# AlNi (CsCl type): adjusting biaxial strain in the (111) plane to reach a chosen density

Task for AlNi (CsCl type): tune the biaxial strain in the (111) plane until the density hits 6.274 g/cm³, within 0.020 g/cm³. All runs use EAM in LAMMPS 22 Jul 2025. The only settings we can calculate are -1.6, -0.8, 0, +0.8 and +1.6 %.

Starting point +1.6 %. Result: 6.112 g/cm³. So far the value is too low, and stretching a crystal usually lowers its density. This points to +0.8 % as the next setting. It gives 6.188 g/cm³. Drawing a straight line through the last two points puts the target near -0.11 %. At 0 %, the nearest option, we obtain 6.264 g/cm³. That lies close enough to 6.274 g/cm³, and the search ends after three runs.